Which of 12 crystals of space group Imm2 has a shear modulus of 18.1 GPa, within 3.0 GPa? Each candidate is calculated in turn. The calculations use SevenNet-l3i5 in SevenNet 0.13.0. Each candidate already has a calculated volume per atom. The values are as follows.

\begin{tabular}{lr}
\hline
candidate & volume per atom (Å³) \\
\hline
In5Sb2As2P & 31.5 \\
AlGa2P2N & 16.9 \\
Ca2MgPdPt & 22.8 \\
AlGaCu2O4 & 10.8 \\
SiGeSnPbO8 & 11.1 \\
Zn7Te2Se2S3 & 23.7 \\
Ta2AsP & 16.9 \\
CoNiPtSi6 & 14.0 \\
CuSi2P3 & 17.8 \\
Co3Ni & 10.7 \\
SrCaHf2O6 & 13.5 \\
Si3GeC2 & 13.7 \\
\hline
\end{tabular}

Among crystals of space group Imm2, a larger volume per atom mostly goes with a lower shear modulus. Earlier results show this. The choice of candidate follows from it. The opening candidate is SrCaHf2O6, with a result of 86.3 GPa. The result is too high. Next comes In5Sb2As2P, with a larger volume per atom of 31.5 Å³. Its value is 19.1 GPa. This is the crystal sought. The search is complete.